Search over biaxial strain in the (001) plane for SrZrAl2O6 (Imm2). Target density: 5.193 g/cm³ ± 0.009 g/cm³. Method PBE, program VASP 6.6.1. Only -0.8, 0, +0.8 and +1.6 % are open for calculation.

At 0 % the result is 5.138 g/cm³.
Current result: too low. Because stretching a crystal usually lowers its density, -0.8 % is the setting to try next. The run gives 5.198 g/cm³.
That meets the target of 5.193 g/cm³ within tolerance. Search closed after two runs.
An interpolation puts exactly 5.193 g/cm³ at roughly -0.733 %.